We search 12 crystals of two elements for one with a Debye temperature of 376.8 K, give or take 10.0 K, running PBE in the unnamed code for one candidate at a time. The volumes per atom of the candidates come from earlier calculations and are listed below.

| candidate | structure | volume per atom (Å³) |
|---|---|---|
| Ga2S3 | R-3c | 18.725 |
| ZrV2 | cubic Laves | 16.559 |
| LaIn3 | Cu3Au type | 27.586 |
| TaN | rock salt | 10.770 |
| ZnO | rock salt | 10.148 |
| MgSe | rock salt | 20.891 |
| VO2 | P2_1/c | 9.341 |
| SnSe2 | I-42d | 34.597 |
| NiF2 | rutile | 11.495 |
| ZnO | zinc blende | 12.312 |
| InAs | zinc blende | 29.603 |
| Nb3Sb | Pm-3n | 18.556 |

For crystals of two elements, earlier results link a larger volume per atom to a lower Debye temperature in most cases. That guides which candidate comes next. The calculation for InAs, our first pick, gives 230.7 K. Below target, so a smaller volume per atom is next: MgSe (20.891 Å³) gives 380.1 K. The result meets the target of 376.8 K, so this crystal is the answer.